**Lattice parameter b of SnPb3S4 (Cmmm) as a function of pressure**

Calculations with PBEsol in VASP 6.6.1 were used to find the pressure that brings the lattice parameter b of SnPb3S4 (Cmmm) to 11.6358 Å within 0.0200 Å. The computed settings are restricted to 0, 1.5, 3, 4.5 and 6 GPa.

The search starts at 3 GPa, with a result of 11.5391 Å. Because pressure usually shortens the lattice parameters and the present value is too low, setting 1.5 GPa was taken next. It gave 11.6287 Å. This value lies within the tolerance of the target, and the search stops here.